**Finding a crystal with a chosen effective electron mass among crystals of space group Cm**

To find which of 10 crystals of space group Cm has an effective electron mass of 3.0 mₑ within 0.1 mₑ, I calculated the effective electron mass for one candidate at a time with mBJ in VASP. Before these calculations, the structures had been relaxed with a different method, r2SCAN.

For each candidate, the band gap is known from earlier work. The table lists them.

<table>
<tr><th>candidate</th><th>band gap (eV)</th></tr>
<tr><td>Sc2SiGeO7</td><td>5.8</td></tr>
<tr><td>ZrHf2GeO8</td><td>5.1</td></tr>
<tr><td>MgZnTe2</td><td>2.8</td></tr>
<tr><td>LaSc5Al2O12</td><td>5.0</td></tr>
<tr><td>Ga3AlN4</td><td>3.5</td></tr>
<tr><td>YScInN3</td><td>1.9</td></tr>
<tr><td>ZrSnPb2Se6</td><td>1.2</td></tr>
<tr><td>ZrSnPb2O6</td><td>3.5</td></tr>
<tr><td>AlGa2In3N6</td><td>2.0</td></tr>
<tr><td>Sc5InN6</td><td>2.1</td></tr>
</table>

What helps in picking candidates is that, for crystals of space group Cm, earlier results mostly pair a larger band gap with a larger effective electron mass.

1. First up is YScInN3, with an effective electron mass of 0.5 mₑ.
2. We are below the target, so I chose Sc2SiGeO7, which has a larger band gap (5.8 eV). The calculation gives 3.0 mₑ.

Sc2SiGeO7 meets the target with 3.0 mₑ, after two runs.